The following question is considered: which of 15 films with (11-20) faces has a surface energy of 0.9 J/m², within 0.1 J/m²? The surface energy is obtained with PBEsol in Quantum ESPRESSO 7.5, one candidate after another.

The mean nearest-neighbour distance of each candidate is known from earlier calculations and is listed in the table below.

| candidate | crystal structure | film | mean nearest-neighbour distance (Å) |
|---|---|---|---|
| TiNbC(11-20) | P3m1 | 4.6 Å | 2.04 |
| PdRuSi4(11-20) | R-3m | 8.0 Å | 2.44 |
| HfMoN2(11-20) | P-6m2 | 7.3 Å | 2.10 |
| Cd2SeS(11-20) | P3m1 | 4.2 Å | 2.48 |
| NiGe(11-20) | R-3m | 9.8 Å | 2.39 |
| LiNbO2(11-20) | P6_3/mmc | 7.2 Å | 1.98 |
| Ba2TlPCl2(11-20) | P-6m2 | 6.6 Å | 2.97 |
| WO3(11-20) | P6/mmm | 12.3 Å | 1.82 |
| MnCoGe(11-20) | P6_3/mmc | 6.0 Å | 2.40 |
| GaIn3P4(11-20) | R3m | 4.1 Å | 2.41 |
| SrCuSb(11-20) | P6_3/mmc | 8.9 Å | 2.73 |
| SrMg2Bi2(11-20) | P-3m1 | 9.6 Å | 2.98 |
| In5As2P3(11-20) | R3m | 4.2 Å | 2.51 |
| SiSn(11-20) | NiAs type | 5.7 Å | 2.73 |
| ZnHg4Se5(11-20) | R3m | 8.5 Å | 2.54 |

In earlier results for films with (11-20) faces, the surface energy mostly falls as the mean nearest-neighbour distance rises, a larger mean nearest-neighbour distance going with a lower surface energy. This trend guides the selection.

The first candidate is TiNbC(11-20), for which a surface energy of 3.0 J/m² is obtained. To lower the result, a crystal with a larger mean nearest-neighbour distance is required, and Ba2TlPCl2(11-20), with 2.97 Å, is selected. It gives 0.4 J/m². This result is too low, so a crystal with a smaller mean nearest-neighbour distance is taken next: SrCuSb(11-20), with a mean nearest-neighbour distance of 2.73 Å. It gives 0.9 J/m². This crystal is therefore the one that was sought, and the search ends.